Goal for Bi2Te3 (R-3m): find the biaxial strain in the (0001) plane at which its volume per atom reaches 32.92 Å³, within 0.03 Å³. We calculate this with LDA in CP2K. The available settings are limited to -2.25, -1.5, -0.75 and 0 %, and the answer must be sought among these.

At 0 % the first run comes out at 33.15 Å³.

−0.75 % is the next setting to try, since the current value is too high and stretching a crystal usually gives it more volume. It comes out at 32.92 Å³.

Close enough to 32.92 Å³, so we're done.